For HfGaCo (P-62m), the volume per atom is to be brought to 16.17 Å³, within 0.09 Å³, by varying the share of Co replaced by Zn. Calculations with PBEsol in GPAW 26.7.0 supply the values. Runs can be performed at 0, 33.3, 66.7 and 100 % and at no other settings.

The search begins at 33.3 %, which gives 15.41 Å³.

A second point is needed, as the first is too low and says nothing about the trend. At 66.7 % the value is 16.11 Å³.

This is within the tolerance, and the search ends.